### A crystal with a chosen maximum zone-centre phonon frequency without LO shift among crystals that contain molybdenum

This entry searches 10 crystals that contain molybdenum for a maximum zone-centre phonon frequency without LO shift of 759.6 cm⁻¹ within 20.0 cm⁻¹, calculating one candidate at a time by PBEsol in VASP. I list the candidates with their mean atomic mass, which is known in advance.

| candidate | structure | mean atomic mass (u) |
|---|---|---|
| Ti2IrMo | Heusler | 95.98 |
| MoB2 | P6_3/mmc | 39.19 |
| Ti2NiMo | P4/mmm | 62.59 |
| TaMo2 | I4/mmm | 124.28 |
| AlMo3 | Pm-3n | 78.71 |
| WMo2 | CdI2 type | 125.25 |
| Mo3Si | Pm-3n | 78.98 |
| Rb2MoO4 | spinel | 47.27 |
| TaMoN | P4/nmm | 96.97 |
| Ti3Cu2Mo | P4/mmm | 61.11 |

In earlier results for crystals that contain molybdenum, crystals with a higher mean atomic mass mostly had a lower maximum zone-centre phonon frequency without LO shift. I rely on this when picking the next candidate.

Ti3Cu2Mo comes first and gives 272.9 cm⁻¹. To bring the value up I take MoB2, whose mean atomic mass of 39.19 u is lower. It yields 770.3 cm⁻¹. The search is complete after two runs, since this is the crystal sought.